### How the pressure controls the lattice parameter a of NbAl2 (I4/mmm)

The task is to find the pressure that brings the lattice parameter a of NbAl2 (I4/mmm) to 3.03 Å, within 0.01 Å. Each run is a calculation with PBEsol in the unnamed plane-wave code. Only the settings 0, 3, 6 and 9 GPa can be computed. Values between them are not available.

The first setting is 6 GPa. It gives 3.05 Å.

So far the result is too high. It is known that pressure usually shortens the lattice parameters. The search therefore moves to 9 GPa. The value there is 3.03 Å.

The result is close enough to 3.03 Å. The search is complete after two runs.